Volume per atom of HfCoNiSi2 (I-4m2) as a function of biaxial strain in the (110) plane

The biaxial strain in the (110) plane at which the volume per atom of HfCoNiSi2 (I-4m2) equals 13.695 Å³, to within 0.030 Å³, is found by calculations in VASP with PBEsol. The set of settings for which results can be obtained is limited to 0, +1.2, +2.4 and +3.6 %.

A first calculation at 0 % returns 13.095 Å³. The current result is too low. It is known that stretching a crystal usually gives it more volume. The search therefore moves to +2.4 %, which yields 13.488 Å³.

Fitting a straight line to the last two runs gives roughly +3.7 %. The closest setting is +3.6 %, where the value is 13.712 Å³. This meets the target 13.695 Å³ within the tolerance. The search ends, having taken three runs.